Solving for the biaxial strain in the (001) plane at which YTaO4 (P2_1) reaches a target minimum direct gap

Task: find the biaxial strain in the (001) plane that brings the minimum direct gap of YTaO4 (P2_1) to 3.24 eV. The result may deviate by 0.02 eV. We compute with revPBE in SIESTA. The geometry of each crystal was first relaxed with PBEsol. We can run the calculation at -2, -1, 0, +1 and +2 %, and at no other setting.

We start at 0 %. The result is 3.34 eV. The result exceeds the target. We need a second point to see the trend. At +1 %, the value is 3.25 eV. This matches the target of 3.24 eV within the tolerance. The search ends after two runs.